The pressure that brings the density of Y2GaInS6 (P-6m2) to 3.88 g/cm³ ± 0.01 g/cm³ is sought, using r2SCAN in VASP 6.6.1. Permitted settings for the runs are 0, 1.5, 3, 4.5 and 6 GPa. Intermediate values are not available.

The first run, at 3 GPa, gives 4.02 g/cm³. Pressure raises the density. As the value is too high, 0 GPa is the next setting to try. It gives 3.88 g/cm³. The result lies within the tolerance, and no further runs are needed.